This section records a search among 12 crystals that contain iodine for one with a volume per atom of 46.570 Å³, within 0.900 Å³. Each candidate was calculated in turn with PET-MAD-S 1.6 in UPET.

I already had the mean atomic mass for each candidate, as given below.

```
candidate,mean atomic mass (u)
Cs2NaBiI6 (Fm-3m),125.9
KIO3 (P2_1/m),42.8
TlPbI2Br (P4/mmm),149.1
In4AgAu3I4N4 (C2),107.6
TlPbI3 (Cmcm),158.5
BaIBr (half-Heusler),114.7
Na4PI2N (P3m1),48.8
K5ICl4 (P4/mmm),46.4
NaSr2SiI (P4mm),70.6
NaSr2AsI2 (P-6m2),87.8
K2AgWI6 (Fm-3m),113.1
NaI (CsCl type),74.9
```

Among crystals that contain iodine, earlier results show that those with a higher mean atomic mass mostly have a larger volume per atom. I used this to guide the choice.

My first calculation was for Na4PI2N. The result is 25.838 Å³. Too low, so I looked for a higher mean atomic mass and took TlPbI2Br (149.1 u). The result is 46.047 Å³. This crystal meets the target of 46.570 Å³, and I ended the search here.